Our question: among 13 crystals that contain niobium, which one has an effective hole mass of 1.37 mₑ, to within 0.07 mₑ? Each candidate is calculated separately with r2SCAN in VASP 6.6.1. Before these calculations, the crystal structures had been relaxed with a different method, PBEsol. Here is the minimum direct gap for each candidate, as found in earlier calculations.

```
candidate           minimum direct gap (eV)
NbInGe2O6 (P4/mmm)                    1.852
NbVWO8 (Cm)                           2.212
Li4ScNbN4 (P2/m)                      1.221
NbGaPb2O6 (Amm2)                      2.386
Rb2TaNbO6 (Pm)                        2.899
YNbO4 (I-4m2)                         2.750
NaNbS2 (P6_3/mmc)                     1.623
LuNbSi2O8 (I-4m2)                     3.406
NbSbO4 (Cmmm)                         0.470
Li2TaNbO6 (P4/m)                      2.772
NbBiO4 (Cmmm)                         1.571
Nb2Te2O9 (Fdd2)                       3.350
NaNbSe2 (P6_3/mmc)                    1.389
```

For crystals that contain niobium, earlier results suggest that a larger minimum direct gap usually goes with a larger effective hole mass. This helps us decide which candidate to try. Starting with NbGaPb2O6, we get an effective hole mass of 0.57 mₑ. To bring the value up toward the target, we try Nb2Te2O9, with a larger minimum direct gap of 3.350 eV. The result is 1.38 mₑ. This is within the tolerance of the target, so this crystal is the one we were looking for.